# Picking one of the films that contain magnesium by its surface energy

Which of these 11 films that contain magnesium has a surface energy of 1.01 J/m², within 0.02 J/m²? To find out, I calculate the surface energy for one candidate at a time with MACE-MPA-0 in MACE. The table below lists the mean nearest-neighbour distance for each candidate, taken from earlier calculations.

| candidate | crystal structure | film | mean nearest-neighbour distance (Å) |
|---|---|---|---|
| SrMgTeSe(11-20) | R3m | 6.5 Å | 2.7633 |
| MgSnAs2(11-20) | R3m | 4.3 Å | 2.5933 |
| MgTiNi2Bi2(11-20) | R3m | 4.3 Å | 2.4493 |
| Mg2ZnHgO4(010) | Amm2 | 15.9 Å | 2.0004 |
| MgZn3O4(11-20) | P3m1 | 8.1 Å | 1.9498 |
| MgHf2IN3(110) | P4/mmm | 9.0 Å | 2.2885 |
| MgTaNbO6(100) | P-42_1m | 9.5 Å | 1.9338 |
| Mg2ZnSi3N6(010) | Cm | 13.8 Å | 1.7810 |
| MgSnO3(0001) | R-3 | 19.0 Å | 2.0359 |
| MgScGa(110) | half-Heusler | 6.8 Å | 2.7661 |
| MgZnCd2S4(11-20) | P3m1 | 6.0 Å | 2.4129 |

What helps here is that, for films that contain magnesium, earlier results show a larger mean nearest-neighbour distance mostly going with a lower surface energy. I picked candidates on that basis.

First came SrMgTeSe(11-20). Its surface energy came out at 0.50 J/m².

Too low, so the search moved to a smaller mean nearest-neighbour distance. The next candidate, MgSnO3(0001) with 2.0359 Å, gave 1.01 J/m².

Since that is close enough to 1.01 J/m², this crystal is the one the search was meant to find, and the search ends after two runs.